I used LAK in VASP 6.6.1 to find which of 13 crystals of space group Imm2 reaches a volume per atom of 26.03 Å³. The tolerance was 0.70 Å³, and each run covered one candidate.

Each candidate's mean atomic mass is already available. I list them below.

```
candidate	mean atomic mass (u)
BaSrPb2O6	73.53
Ge3Sn3Pb4	140.28
HfTiPb2O6	73.68
TaNbN2	75.47
TiVWN3	54.11
SiGeSn2O8	38.84
Si2GeSn2	73.24
TiTaNbN3	60.62
Ga2InN3	49.38
Zr2NbCN2	52.56
SiGe5	65.21
TaNbSb2	129.34
Si2Ge3Sn	65.46
```

Earlier results tell us something about crystals of space group Imm2. When the mean atomic mass is higher, the volume per atom is mostly larger too. I relied on that.

TiTaNbN3 came first. Its volume per atom is 10.63 Å³. The value is too low. Next came TaNbSb2, with a higher mean atomic mass of 129.34 u. That gives 22.00 Å³. The result is below the target. I moved to a crystal with a higher mean atomic mass, Ge3Sn3Pb4 with 140.28 u. It comes out at 36.74 Å³. The short answer is that the search found nothing. In total it took three runs. Based on what we computed and on the search rule, the mean atomic mass we need lies between 129.34 u and 140.28 u. I went through the candidates we had not tried yet. None of them has a mean atomic mass in that range. The best we got was 22.00 Å³, for TaNbSb2.